# Matching a target substitution energy within aluminium-doped crystals that contain silicon

Goal: among 13 aluminium-doped crystals that contain silicon, find one whose substitution energy is 2.622 eV, allowing 0.080 eV either way. We run SevenNet-l3i5 in SevenNet 0.13.0 for one candidate at a time.

The table below lists the change in volume per atom for each candidate, as found in earlier calculations.

```
candidate  crystal structure                                                                defect  change in volume (%)
SiGe6Sn                 P3m1                                            Al-doped, cell of 32 atoms                 0.648
CoSi2                   R-3m  Al-doped, −2.25% biaxial strain in the (111) plane, cell of 24 atoms                 2.785
SiGe3                   P3m1                                            Al-doped, cell of 32 atoms                 0.911
Si4GeSnC4                 Cm                                            Al-doped, cell of 30 atoms                 0.615
PtSi                    Pnma                                            Al-doped, cell of 32 atoms                 0.152
CePd2Si2              I4/mmm   Al-doped, −1.6% biaxial strain in the (001) plane, cell of 25 atoms                 0.635
Si3Ge3N8                P31c                                            Al-doped, cell of 28 atoms                 0.529
Si2GeN4                I-42d                                            Al-doped, cell of 28 atoms                 1.614
Si3Ge3C2                P3m1                                            Al-doped, cell of 32 atoms                -1.080
Si3Ge9N16                 P1                                            Al-doped, cell of 28 atoms                 0.537
SiO2                P4_2/mnm                                            Al-doped, cell of 24 atoms                 1.780
Si7Ge3                    Cm                                            Al-doped, cell of 30 atoms                 0.838
W3MoSi8                 Pmmm                                            Al-doped, cell of 24 atoms                 0.756
```

To choose among the candidates, we lean on earlier results for aluminium-doped crystals that contain silicon. In those, a larger change in volume per atom mostly came with a higher substitution energy. Starting with Al-doped Si7Ge3, we get 0.267 eV. Too low, so the next candidate should have a larger change in volume per atom. We take Al-doped CoSi2 (2.785 %) and get 2.629 eV. This is close enough to the target of 2.622 eV, so the search ends with this crystal after two runs.